We want to find the pressure at which the minimum optical phonon frequency of ZrHfMo4 (F-43m) reaches 124 cm⁻¹, within 1 cm⁻¹. We answer this with calculations using MACE-MPA-0 in MACE. The runs are limited to 0, 5, 10 and 15 GPa.

We start at 0 GPa. The result is 104 cm⁻¹. The search started at one end of the range, and the result was too low. That leaves only the settings on one side. I chose 10 GPa for the next run. The result was 120 cm⁻¹. The direction was right, but the step was too small. A run at 15 GPa, further along, gives 124 cm⁻¹. This result is within the tolerance. The search took three runs in total.